The aim was to identify, among 12 crystals that contain tin, a crystal whose elastic constant C33 equals 126 GPa to within 20 GPa. Calculations at the MACE-MPA-0+D3(BJ) level were run with MACE for one candidate at a time. For each candidate, the volume per atom was determined in earlier calculations. These values are listed in the following table.

```
candidate   structure  volume per atom (Å³)
SnPbBi2O6          R3                 15.83
CdSnO3            R32                 13.10
TiSn3Se5S3       P3m1                 23.43
ZrSn3Se8        P-3m1                 25.48
SnO2           rutile                 12.33
Si4SnC5           R3m                 11.41
Cd2GeSnO6          R3                 11.50
SiSn4Se10       P-3m1                 24.80
TiSn2Se3S3       P3m1                 22.50
SnSiO4         I4_1md                 10.13
Ba3SnO5        I4/mcm                 18.74
GeSnO3            R32                 12.57
```

In earlier results for crystals that contain tin, candidates with a larger volume per atom mostly showed a lower elastic constant C33. The search is directed accordingly. ZrSn3Se8 was calculated first, yielding an elastic constant C33 of 26 GPa. A result below the target was obtained, so TiSn2Se3S3 was selected, having a smaller volume per atom of 22.50 Å³. The calculation gave 29 GPa. The value falls short of the target. Accordingly, Ba3SnO5, whose volume per atom is smaller at 18.74 Å³, was calculated next and yielded 119 GPa. This crystal meets the tolerance and is recorded as the result of the search, which required three runs.